The aim here is to find the strain along the line at right angles to a shortest lattice vector under uniaxial stress at which the minimum direct gap of ZrSe2 (single layer) reaches 0.71 eV within 0.02 eV, using PBE calculations in Quantum ESPRESSO. Each structure entered these calculations after a prior relaxation with PBEsol. Runs are available at 0, +1.5, +3 and +6 % and at no other settings, which means the setting in question can only be one of these.

The first run, at +3 %, gives 0.89 eV. As the result is too high and the direction of change is not yet known, the next run is placed at +6 %, which yields 0.71 eV. This lies within the tolerance, so the search ends here after two runs.